The question is which of the 12 crystals of two elements reaches a mean nearest-neighbour distance of 2.683 Å within 0.050 Å. Each candidate gets its own calculation with MACE-MPA-0 in MACE.

Known beforehand is the mean atomic mass of every candidate:

| candidate | mean atomic mass (u) |
|---|---|
| AlCo (R-3m) | 43.0 |
| CO2 (P4_12_12) | 14.7 |
| W4Mo3 (C2/m) | 146.2 |
| Ga3Os (P4_2/mnm) | 99.8 |
| Al2Ni (P-3m1) | 37.6 |
| TiSe2 (rutile) | 68.6 |
| ZrSe2 (I4_1/amd) | 83.1 |
| AlRh2 (I4/mmm) | 77.6 |
| HfAu (CsCl type) | 187.7 |
| B4C (Cm) | 11.1 |
| V3Sn (Pm-3n) | 67.9 |
| BaTe (rock salt) | 132.5 |

Earlier results for crystals of two elements show that a higher mean atomic mass mostly goes with a larger mean nearest-neighbour distance. This guides the choice among the candidates.

1. The first candidate is V3Sn. Its mean nearest-neighbour distance comes out at 2.555 Å.
2. The value is too low. So the next pick is AlRh2, whose mean atomic mass is higher, at 77.6 u. It gives 2.551 Å.
3. The rule of thumb fails for AlRh2, since the result moved away from the target. More than the mean atomic mass plays a role. The search goes on. To bring the value up, the next crystal needed a higher mean atomic mass. I took ZrSe2, with 83.1 u, and the result was 2.682 Å.

Its value meets the target of 2.683 Å. This is the crystal that was looked for.